Goal: among 12 crystals of two elements, one with a maximum lasting d-shell moment of 0.196 μB, within 0.020 μB. The maximum lasting d-shell moment is calculated per candidate with PBEsol+DMFT in w2dynamics 1.1.5 on the bands of Quantum ESPRESSO 7.5. The crystal structures were relaxed with r2SCAN before these calculations. The DMFT results are for the paramagnetic state at 600 K.

For each candidate the maximum instantaneous d-shell moment is already known from previous calculations, as shown below.

```
candidate           max. instantaneous moment of a d shell (μB)
Mo3Si (Pm-3n)                                               1.7
Pd3Ru (Cu3Au type)                                          1.8
RuSi (Pnma)                                                 1.4
AgPd (P4/mmm)                                               0.6
Zn3Ru (I4/mmm)                                              1.3
CrB (I4_1/amd)                                              1.9
TiNi3 (Cu3Au type)                                          1.6
VS2 (rutile)                                                1.9
Ni3Sn (I4/mmm)                                              1.0
NbRh (P4/mmm)                                               1.7
NbS (rock salt)                                             1.8
VW (Fd-3m)                                                  1.9
```

The search is guided by earlier results for crystals of two elements: where the maximum instantaneous d-shell moment is larger, the maximum lasting d-shell moment is mostly larger too. For Ni3Sn, the first candidate, the calculation gives 0.136 μB. The value is too low. Zn3Ru, with a larger maximum instantaneous d-shell moment of 1.3 μB, comes next and gives 0.199 μB. This crystal is the one that was looked for, and the search ends.